For Al3AsPN (P3m1), we look for the strain along [0001] under uniaxial stress at which the volume per atom equals 18.067 Å³ within a tolerance of 0.010 Å³. The answer is found by running vdW-DF-cx calculations in SIESTA at several settings. Calculations in this data set can be run only at -1.5, -0.75, 0, +0.75 and +1.5 %, and no intermediate settings are available.

The search begins at 0 %, where the result is 18.017 Å³. The value so far was too low, and since stretching a crystal usually gives it more volume, the search moved to +1.5 %, which gave 18.144 Å³. From a straight line through the previous two points, the target should lie at about +0.59 %. The run at +0.75 %, the closest setting available, returns 18.073 Å³. This meets the target of 18.067 Å³ within the tolerance, and the search stopped after three runs in total.

Each run mentioned in this section appears in the table below, arranged in the order of execution.

```
strain (%)  volume per atom (Å³)
0                         18.017
1.5                       18.144
0.75                      18.073
```